Calculations with r2SCAN, performed in the unnamed plane-wave code, are used to locate the biaxial strain in the (001) plane at which ScRu (CsCl type) has a basal-plane Drude plasma energy of 7.51 eV, within 0.01 eV. Within this study, a crystal can be computed at -1, -0.5, +0.5 and +1 % only.

An initial run is made at −1 %, and it gives 7.64 eV. Since the first run already used an extreme setting and its result came out too high, there was no choice about the direction of the next step. That step was −0.5 %, with a result of 7.57 eV.

The step helped but fell short, so the setting is pushed on to +1 %, giving 7.50 eV. With this result inside the tolerance, the search is complete after three runs. Between the runs, the value should pass through exactly 7.51 eV at approximately +0.786 %.